Here the task is to find the pressure that brings the mean nearest-neighbour distance of CdAu2Pt2Ge (P-6m2) to 2.7120 Å, with a tolerance of 0.0010 Å. The runs are done with PBE in VASP 6.6.1. Runs are possible at 0, 1.5, 3 and 4.5 GPa, and at no other settings.

The first run, at 3 GPa, gives 2.7026 Å.

The value so far is too low. Since pressure usually brings the atoms closer together, I move to 1.5 GPa, which gives 2.7114 Å.

The result lies within the tolerance of the target, so I am done after two runs.